### Entropy at 298 K of YNiBi (half-Heusler) as a function of share of Y replaced by Sc

The entropy at 298 K of YNiBi (half-Heusler) was to be brought to 37.3 J/(K·mol of atoms), within 0.2 J/(K·mol of atoms), by choice of the share of Y replaced by Sc. The runs used PBEsol in VASP 6.6.1. The set of settings was fixed in advance at 0, 25, 50, 75 and 100 %, so runs could be made at these values only.

The run at 100 % came first and gave 33.7 J/(K·mol of atoms). With the first run already at the end of the available settings and its result too low, only one side was left to search. The run at 75 % followed and gave 34.7 J/(K·mol of atoms). A straight line through the last two runs reached the target at about 10 %. The nearest setting available, 0 %, gave 37.3 J/(K·mol of atoms). The search closed at 0 %, where the value of 37.3 J/(K·mol of atoms) met the target of 37.3 J/(K·mol of atoms).